Runs with r2SCAN in GPAW 26.7.0 are used to find the biaxial strain in the (001) plane at which the volume per atom of TiMoN2 (Imm2) equals 9.44 Å³ within 0.02 Å³. Calculations are available only at the following settings: -2.4, -1.6, -0.8 and 0 %.

We start at 0 % and obtain 9.79 Å³. So far the result is too high. It is known that stretching a crystal usually gives it more volume. The search therefore continues with −1.6 % and obtains 9.55 Å³. A straight line through the last two runs reaches the target at about −2.33 %. The nearest available setting is −2.4 %, which gives 9.43 Å³. With this value inside the tolerance, no further runs are needed.